Which of the crystals that contain nitrogen has the wanted elastic constant C12?

Which of 9 crystals that contain nitrogen has an elastic constant C12 of 64.07 GPa, within 6.00 GPa? The elastic constant C12 is calculated with optB88-vdW in CP2K, one candidate at a time. For each candidate, the formation energy was obtained in earlier calculations. The values are collected here.

```
candidate        formation energy (eV/atom)
NbMoN2 (P-6m2)                       -0.923
SrSiN2 (P4/nmm)                      -1.074
HfGeN2 (R-3m)                        -0.867
ZrN (rock salt)                      -2.024
HgSiBiN (P3m1)                        0.458
Pt2BrN (P-4m2)                        0.364
ZrHfCN (P3m1)                        -1.468
ZrGeN2 (R-3m)                        -0.768
NbN (NiAs type)                      -1.259
```

For crystals that contain nitrogen, the formation energy and the elastic constant C12 mostly move in opposite directions in earlier results, with a higher formation energy going with a lower elastic constant C12. The choice below follows this.

We start with NbMoN2. Its elastic constant C12 comes out as 168.05 GPa. That is too high, so the next candidate should have a higher formation energy: Pt2BrN, with 0.364 eV/atom. It gives 54.52 GPa. That is too low, so the next candidate should have a lower formation energy: ZrGeN2, with -0.768 eV/atom. It gives 80.07 GPa. The search ends here with no crystal found. The results and the guiding rule indicate that reaching the target of 64.07 GPa would need a formation energy between -0.768 eV/atom and 0.364 eV/atom. None of the remaining candidates has a formation energy in that interval. Closest was Pt2BrN, at 54.52 GPa.